# Finding the biaxial strain in its plane that gives MoS2 (single layer) a target minimum direct gap

This page tracks a search for the biaxial strain in its plane that brings the minimum direct gap of MoS2 (single layer) to 1.769 eV within 0.030 eV, with each run done in SIESTA at the RPBE level. Runs are only possible at the following settings: -2.4, -1.2, 0, +1.2 and +2.4 %.

A first run at 0 % comes out at 1.617 eV. The value is too low, and one run cannot show which direction helps, so we add a run at -2.4 %, giving 1.891 eV. A straight line through the last two runs reaches the target at about -1.3 %. The nearest available setting is -1.2 %, and it gives 1.749 eV. That does it: -1.2 % gives 1.749 eV, within the tolerance of the target, after three runs altogether.